**Biaxial strain in the (110) plane as a means to set the volume per atom of TiVBe4 (F-43m)**

We determine, with PBEsol in GPAW, the biaxial strain in the (110) plane at which TiVBe4 (F-43m) attains a volume per atom of 10.684 Å³ to within 0.020 Å³. The accessible settings are restricted to 0, +0.8, +1.6 and +2.4 %.

We begin at +1.6 % and obtain 10.546 Å³. Because stretching a crystal usually gives it more volume, a value that is too low points to +2.4 %. It gives 10.675 Å³. This satisfies the tolerance, and the search is complete after two runs.